### MnNi2Sb (Pm-3m): finding the biaxial strain in the (001) plane that gives the wanted density

At what biaxial strain in the (001) plane does the density of MnNi2Sb (Pm-3m) reach 8.53 g/cm³, within 0.01 g/cm³? We answer this with MACE-MPA-0 calculations in MACE. Only a fixed set of settings can be run: -3.6, -2.4, -1.2 and 0 %.

Our first setting is 0 %. It gives 8.38 g/cm³.

The last value was too low. Since stretching a crystal usually lowers its density, the right move is toward −1.2 %. The result there is 8.43 g/cm³.

The linear estimate from the last two runs is about −3.6 %. The nearest setting is −3.6 %. There we get 8.53 g/cm³.

Target met: −3.6 % gives 8.53 g/cm³. In total we made three runs.